### Screening crystals of space group R-3m that contain cobalt for a target volume per atom

Using PBEsol in VASP, we calculate the volume per atom of 10 crystals of space group R-3m that contain cobalt one by one until one reaches 11.9 Å³ within 0.1 Å³.

We start from the mean atomic mass, which the table gives for each candidate.

| candidate | mean atomic mass (u) |
|---|---|
| FeCoS2 | 45 |
| Ta7Co6 | 125 |
| CoPt | 127 |
| AlInFe2Co4 | 61 |
| CoNi2Pt | 93 |
| Co3Cu | 60 |
| CoW | 121 |
| CoRuMo4 | 91 |
| MgCoO2 | 29 |
| Co5Cu3 | 61 |

The search draws on earlier results for crystals of space group R-3m that contain cobalt, in which the volume per atom is mostly larger where the mean atomic mass is higher. The first candidate is CoPt, and its volume per atom comes out as 13.0 Å³. Too high. The next candidate, CoNi2Pt, has a lower mean atomic mass (93 u) and yields 11.9 Å³. This crystal is the one the search looks for, so it ends here.